The aim is to find, among 10 films that contain gallium, one whose ionisation energy equals 5.66 eV within 0.03 eV. Candidates are calculated one at a time with r2SCAN, using VASP.

Earlier calculations provide the band gap of each candidate, listed as follows.

<table>
<tr><th>candidate</th><th>crystal structure</th><th>film</th><th>band gap (eV)</th></tr>
<tr><td>Ga2In3P5(100)</td><td>C2</td><td>18.0 Å</td><td>1.45</td></tr>
<tr><td>Sr2TaGaO6(100)</td><td>I4/m</td><td>11.1 Å</td><td>3.76</td></tr>
<tr><td>AlGa2SbAs2(11-20)</td><td>P3m1</td><td>6.2 Å</td><td>0.46</td></tr>
<tr><td>Ga2InP3(10-10)</td><td>P6_3mc</td><td>3.4 Å</td><td>2.27</td></tr>
<tr><td>Al2GaAs2P(010)</td><td>Imm2</td><td>11.9 Å</td><td>1.43</td></tr>
<tr><td>AlGa4As5(100)</td><td>Imm2</td><td>6.0 Å</td><td>0.55</td></tr>
<tr><td>Ga2AsP(11-20)</td><td>R3m</td><td>7.8 Å</td><td>1.40</td></tr>
<tr><td>InGaZnO4(11-20)</td><td>R3m</td><td>8.3 Å</td><td>1.85</td></tr>
<tr><td>GaCuSe2(110)</td><td>I-42d</td><td>4.0 Å</td><td>2.30</td></tr>
<tr><td>Al2GaIn2P5(11-20)</td><td>R3m</td><td>4.0 Å</td><td>2.37</td></tr>
</table>

For films that contain gallium, earlier results indicate that the ionisation energy is mostly higher where the band gap is larger. This trend guides the search.

For Ga2InP3(10-10), the first candidate, the ionisation energy comes out as 5.52 eV. Being below the target, the result calls for a larger band gap. The next candidate, Al2GaIn2P5(11-20) at 2.37 eV, gives 5.96 eV. The value is too high. We therefore turn to GaCuSe2(110), whose band gap is smaller at 2.30 eV, and obtain 5.78 eV. The search ended without a match. The results so far and the rule that guided the search place the wanted crystal at a band gap between 2.27 eV and 2.30 eV, but none of the untried candidates falls in that range. The closest value came from GaCuSe2(110), at 5.78 eV.